The target is a density of 5.67 g/cm³ for ZnO (wurtzite), within 0.01 g/cm³. The corresponding biaxial strain in the (0001) plane is located by a sequence of PBEsol calculations in VASP. Calculations can be carried out only at -1, -0.5, 0, +0.5 and +1 %.

A first calculation at −1 % gives 5.75 g/cm³. The current value is too high. It is known that stretching a crystal usually lowers its density. The search therefore moves to −0.5 %, which yields 5.73 g/cm³. A linear estimate from the last two runs gives about +1.00 %. Since +1 % is the nearest available setting, it is used next, yielding 5.64 g/cm³. From a linear estimate based on the last two runs, the target lies at about +0.50 %. The next run is therefore made at +0.5 %, the nearest available setting, and gives 5.67 g/cm³. Since this is within the tolerance, the search terminates here, having required four runs.